Using HSEsol in VASP 6.6.1, we search for the biaxial strain in its plane that brings the electron affinity of InSiTe3 (single layer) to 4.322 eV, accepting any result within 0.020 eV. The crystal structures were relaxed beforehand with HSE06, a different method from the one used for these values. Only the settings -3, -1.5, 0, +1.5 and +3 % are available for runs.

The first run, at +3 %, gives 4.563 eV.

The first run already used the setting at the end of the range, and its value came out too high. Only settings on one side remain, so the next run used 0 %, which gave 4.324 eV. The value is within the tolerance, and we stopped the search at this point, after two runs in total.